## Matching a required elastic constant C11 within crystals that contain niobium

This memo covers a search through 10 crystals that contain niobium for an elastic constant C11 of 539.30 GPa, with a tolerance of 10.00 GPa. I run PET-OMat-S calculations in UPET 0.3.1 on one candidate at a time. Earlier calculations give the mean nearest-neighbour distance for each candidate, as follows.

| candidate | mean nearest-neighbour distance (Å) |
|---|---|
| TaNbN2 (P-3m1) | 2.237 |
| NbNiWSi6 (I4mm) | 2.461 |
| NbZn3 (Cu3Au type) | 2.788 |
| Ta2NbMo3 (P4/mmm) | 2.798 |
| Hf3Nb3CN5 (P4mm) | 2.208 |
| TaNb2CN2 (P3m1) | 2.244 |
| NbInNi2 (P4/mmm) | 2.668 |
| NbV (CsCl type) | 2.747 |
| Ta2NbMo2C5 (I4/mmm) | 2.201 |
| Ba2TiNbO6 (P4/mmm) | 2.201 |

Earlier results for crystals that contain niobium show that those with a larger mean nearest-neighbour distance mostly have a lower elastic constant C11. This relation guides the choice among the candidates. The first calculation, for NbV, gives an elastic constant C11 of 201.50 GPa. The value lies below the target, which points to a smaller mean nearest-neighbour distance. The next candidate is Ta2NbMo2C5, with 2.201 Å, and it yields 537.36 GPa. That matches the target of 539.30 GPa, and the search ends after two runs.